We search among 14 crystals of space group P4/m for one with an effective electron mass of 0.390 mₑ within 0.010 mₑ, computing one candidate at a time with PBE in VASP. Earlier calculations give the band gap for every candidate, as the following table shows.

| candidate | band gap (eV) |
|---|---|
| Sr2HfTiO6 | 2.4 |
| Li2TaNbO6 | 2.0 |
| Cs2GeSnI6 | 0.5 |
| Li2TaSbO6 | 1.6 |
| Sr4Zr2SnPbO12 | 1.7 |
| Sr2TiSnO6 | 2.4 |
| Li2TaAsO6 | 0.6 |
| Tl2SnPbI6 | 1.1 |
| Sr2ZrSnO6 | 3.1 |
| Tl12Br8NF | 1.0 |
| Cs2SnPbI6 | 1.0 |
| Li2VSbO6 | 0.5 |
| Sr2ZrHfO6 | 3.4 |
| Li2TaPO6 | 1.8 |

Earlier results for crystals of space group P4/m show that those with a larger band gap mostly have a larger effective electron mass. This guides the choice of the next candidate.

We begin with Li2TaAsO6 and find 0.331 mₑ.

To raise the result, we pick Tl12Br8NF, whose band gap is larger at 1.0 eV. The calculation gives 0.373 mₑ.

A straight line through the last two results puts the target at a band gap of about 1.2 eV. Among the remaining candidates Tl2SnPbI6 comes nearest (1.1 eV), and it gives 0.164 mₑ.

The result for Tl2SnPbI6 moves away from the target, against the rule of thumb. The band gap is not all that counts. We continue the search. Since the result is too low, we go to a larger band gap: Sr2HfTiO6, at 2.4 eV, gives 0.706 mₑ.

The last two results define a line that meets the target at a band gap of roughly 1.6 eV. We choose Li2TaSbO6, with 1.6 eV, and get 0.352 mₑ.

A straight line through the two latest results points to a band gap near 1.7 eV. Of the candidates left, Sr4Zr2SnPbO12 (1.7 eV) fits best. It gives 0.384 mₑ.

This crystal matches the target of 0.390 mₑ, and the search stops after six runs.